Calculations with CP2K 2026.2 at the optB88-vdW level were used to find the share of S replaced by Se for which the band gap of WS2 (single layer) lies within 0.020 eV of 1.603 eV. Only a fixed set of settings could be run, namely 0, 16.7, 66.7, 83.3 and 100 %.

The starting point was 66.7 %, where the value came out as 1.632 eV.

The result lay above the target, and with only one run the direction was unclear. A run at 83.3 % gave 1.591 eV.

This falls within the tolerance, and the search was complete.

Interpolating between the runs, exactly 1.603 eV would be reached at about 78.4 %.